Which of the crystals that contain scandium has the wanted transverse speed of sound

The task is to find, among 15 crystals that contain scandium, one whose transverse speed of sound is 2.9 km/s within 0.1 km/s. The transverse speed of sound comes from PET-OMAD-S calculations in UPET, run for one candidate at a time. For each candidate, the mean nearest-neighbour distance from earlier calculations is as follows.

| candidate | structure | mean nearest-neighbour distance (Å) |
|---|---|---|
| Sc2SbP | P4/mmm | 2.777 |
| MgScGe | P6_3/mmc | 2.763 |
| Sc3TlB | Pm-3m | 2.505 |
| Sc5GaN6 | P-6m2 | 2.110 |
| Sc2GaN3 | P-3m1 | 2.184 |
| Sc2GaC2 | I4/mmm | 2.036 |
| Sc4SN3 | Pm-3m | 2.326 |
| ScPtSb | half-Heusler | 2.733 |
| YSc3Ni4Bi4 | P-43m | 2.679 |
| YSc2GaN4 | I4/mmm | 2.171 |
| YSc2AlGaIn3N8 | Cm | 2.213 |
| ScGa5N6 | Cm | 1.954 |
| CaScGeH | P-6m2 | 2.365 |
| Sc3Ga2InN6 | C2/c | 2.164 |
| Sc3AlN4 | P-6m2 | 2.090 |

The choice follows a trend seen in earlier results for crystals that contain scandium: those with a larger mean nearest-neighbour distance mostly have a lower transverse speed of sound.

1. For YSc2AlGaIn3N8, the first candidate, the result is 3.9 km/s.
2. That is too high, so the next pick has a larger mean nearest-neighbour distance: Sc3TlB, with 2.505 Å. It gives 2.9 km/s.

This is close enough to 2.9 km/s, and the search ends here after two runs.